### A search through crystals of space group P2_1/m that contain germanium for a given volume per atom

Among 15 crystals of space group P2_1/m that contain germanium, the search looks for one whose volume per atom comes to 14.540 Å³, give or take 0.700 Å³, calculating candidates one by one with MACE-MPA-0 in MACE. The table below lists the mean atomic mass of each candidate, which is already known.

| candidate | mean atomic mass (u) |
|---|---|
| Ti2Ni2SiGe | 52 |
| NiPtGe2 | 100 |
| Co2SiGe | 55 |
| GeSn2N4 | 52 |
| Ge2SiN4 | 33 |
| ZrGeO4 | 38 |
| CoPtSiGe | 89 |
| Ba2GeTe2Se2 | 109 |
| CoNiSiGe | 55 |
| PtIrSiGe | 122 |
| Na5InGe2 | 47 |
| La2AlPt4Si2Ge | 121 |
| Ir2SiGe | 121 |
| HfGe2N4 | 54 |
| Ni3PdSiGe | 64 |

For crystals of space group P2_1/m that contain germanium, previous calculations show that those with a higher mean atomic mass usually also have a larger volume per atom, and the search makes use of this trend.

First in line is Ti2Ni2SiGe, with a calculated volume per atom of 13.687 Å³.

The result falls short, which calls for a crystal with a higher mean atomic mass. The choice falls on Co2SiGe, at 55 u, and the calculation gives 12.385 Å³.

Contrary to the rule of thumb, Co2SiGe lands further from the target, a reminder that the mean atomic mass does not tell the whole story. The search continues from here. Being too low, the result points towards a higher mean atomic mass, so Ni3PdSiGe is tried next. Its mean atomic mass is 64 u, and it yields 12.320 Å³.

With Ni3PdSiGe, the value went the wrong way, which shows that the mean atomic mass is not the only thing that matters. Even so, the search carries on. Being too low, the result points towards a higher mean atomic mass, so CoPtSiGe is tried next. Its mean atomic mass is 89 u, and it yields 14.218 Å³.

With that, the target of 14.540 Å³ is met within the tolerance, and the search has found its crystal after four runs.